## Adjusting biaxial strain in the (001) plane to obtain a given mean nearest-neighbour distance for RuAs2 (Pnnm)

This section determines the biaxial strain in the (001) plane at which RuAs2 (Pnnm) attains a mean nearest-neighbour distance of 2.4927 Å, within 0.0020 Å, using MS2 calculations carried out in VASP 6.6.1. Calculations are available at 0, +0.8, +1.6 and +2.4 % and at no other settings.

Starting at 0 % gives a value of 2.4445 Å. The value so far is too low. Since stretching a crystal usually moves its atoms apart, the next setting is +1.6 %, which gives 2.4836 Å. The last step went in the right direction but not far enough, so the next run goes further, to +2.4 %. It gives 2.4937 Å. That is close enough to the target of 2.4927 Å, so no further run is needed. By interpolation between the runs, a value of exactly 2.4927 Å lies at about +2.321 %.